# Matching a target longitudinal speed of sound within a set of crystals of space group Pm-3m

Suppose we need a crystal with a longitudinal speed of sound of 7.10 km/s, within 0.10 km/s, and we have 9 crystals of space group Pm-3m to choose from. The longitudinal speed of sound is calculated with PBEsol in Quantum ESPRESSO, one candidate at a time.

The table below lists the volume per atom of all candidates, taken from calculations done earlier.

| candidate | volume per atom (Å³) |
|---|---|
| Cr3InN | 11.588 |
| Li3AgBr4 | 21.226 |
| Na4ClF3 | 15.538 |
| Zr3TaC4 | 12.205 |
| Sc3PbSe4 | 21.930 |
| Y3PbS4 | 21.622 |
| Rb4ClF3 | 26.336 |
| K4ClF3 | 22.328 |
| Hf3TaC4 | 11.852 |

A helpful pattern comes from earlier results for crystals of space group Pm-3m: when the volume per atom is larger, the longitudinal speed of sound is mostly lower. We use this to decide where to look. To get started, we calculate Na4ClF3 and obtain 5.26 km/s. Since the result is too low, the next candidate should have a smaller volume per atom. Cr3InN, at 11.588 Å³, gives 7.10 km/s. This crystal therefore meets the target of 7.10 km/s within the tolerance, and the search stops after two runs.